Question for this entry: at which share of Cu replaced by Al does the mean nearest-neighbour distance of Cu (fcc) come to 2.576 Å (within 0.003 Å)? I answer it with PBEsol runs in VASP. Runs are possible at 0, 25, 50 and 75 % and at no other setting.

At 0 % the result is 2.522 Å. My starting point was already at the end of the range, and the result there was too low. That leaves only one direction to go, so the next run was 50 %, which gave 2.578 Å. Close enough to 2.576 Å. Search done.